The biaxial strain in the (010) plane is sought at which AlGaPN (Cm) has a minimum direct gap of 0.887 eV within 0.010 eV. Each run is an r2SCAN+D3(BJ) calculation in GPAW 26.7.0. Before these calculations, each structure was relaxed with PBEsol. The accessible settings are limited to -3, -2, -1 and 0 %.

The search begins at 0 %, giving 0.686 eV. With the first run at an extreme setting giving too low a value, the search can continue on one side only. It continues with -1 %, which gives 0.742 eV. By a straight line through the last two results, the target lies at about -3.6 %. Run at the nearest setting, -3 %: 0.887 eV. This meets the target within the tolerance, and no further runs are needed.